Picking a crystal by its formation energy from crystals that contain gallium

We look for a formation energy of −0.1719 eV/atom, within 0.0200 eV/atom, among 12 crystals that contain gallium, calculating one candidate at a time with LDA in CP2K.

Each candidate's mean nearest-neighbour distance is known from earlier calculations and is shown below.

| candidate | mean nearest-neighbour distance (Å) |
|---|---|
| Ga2PN (Amm2) | 1.976 |
| AlGa3As2P2 (Fmm2) | 2.374 |
| GaAgTe2 (P-42_1m) | 2.771 |
| Al3GaInP5 (R3m) | 2.360 |
| AlGa2InPN3 (Pm) | 2.002 |
| Ga2TeSe (P-6m2) | 2.480 |
| GaIn2AsP2 (I-4m2) | 2.467 |
| Al3Ga3Sb2As3P (P31m) | 2.430 |
| Al2GaInSb2As2 (Pm) | 2.512 |
| Al2Ga3As3P2 (R3m) | 2.387 |
| MgAl2Ga (I-4m2) | 2.893 |
| Al3Ga4Sb7 (R3m) | 2.628 |

We can use a trend from earlier results: in crystals that contain gallium, a larger mean nearest-neighbour distance usually comes with a higher formation energy. The first candidate is GaAgTe2, with a formation energy of −0.0330 eV/atom. Too high. We pick a crystal with a smaller mean nearest-neighbour distance, Al3Ga4Sb7 (2.628 Å), and get −0.1689 eV/atom. That meets the target: Al3Ga4Sb7 gives −0.1689 eV/atom. The search took two runs.